Calculations with PET-OMAD-S in UPET are used to find a suitable pressure for LaAl2 (cubic Laves). The target is a minimum optical phonon frequency of 92.2 cm⁻¹. The tolerance is 0.6 cm⁻¹. Calculations are restricted to the settings 0, 1.5, 3, 4.5 and 6 GPa.

A first calculation is made at 0 GPa. It returns 83.2 cm⁻¹. An extreme setting was used first. Its result is too low. This leaves the settings on one side only. The workflow selects 1.5 GPa from them and obtains 86.5 cm⁻¹. The last two results define a straight line. This line meets the target at about 4.1 GPa. The next run uses the nearest setting, 4.5 GPa, and gives 90.3 cm⁻¹. The linear estimate through the two latest points is 6.0 GPa. Rounded to an available setting, this is 6 GPa. The calculation there gives 93.3 cm⁻¹. For 4.5 GPa and 6 GPa, the two results lie on opposite sides of 92.2 cm⁻¹. These settings are neighbours, so no setting in between can be tried. Neither result is within the tolerance. The closer one is 93.3 cm⁻¹, from 6 GPa. Linear interpolation gives an estimate of about 5.5 GPa.